### Finding the biaxial strain in the (100) plane that gives Sr3ZrHfTiO9 (Amm2) a chosen mean nearest-neighbour distance

Here we search for the biaxial strain in the (100) plane that brings the mean nearest-neighbour distance of Sr3ZrHfTiO9 (Amm2) to 2.129 Å, to within 0.001 Å. Each trial is a calculation with r2SCAN in VASP 6.6.1. Only -1.5, -0.75, 0, +0.75 and +1.5 % are available as settings for the runs, and any answer must be chosen from among them.

A first run at +1.5 % gives us 2.141 Å. With a value that is too high, we can use what physics tells us to pick the next setting. In this case stretching a crystal usually moves its atoms apart, which points toward 0 %, and that setting gives 2.135 Å. A linear estimate from the last two runs points to roughly -1.50 %. The nearest setting we can use is -1.5 %, which gives 2.123 Å. A straight line through the last two runs reaches the target at about -0.75 %. The nearest setting available is -0.75 %, and it gives 2.129 Å. That result is close enough to the target, 2.129 Å, and the search ends after four runs.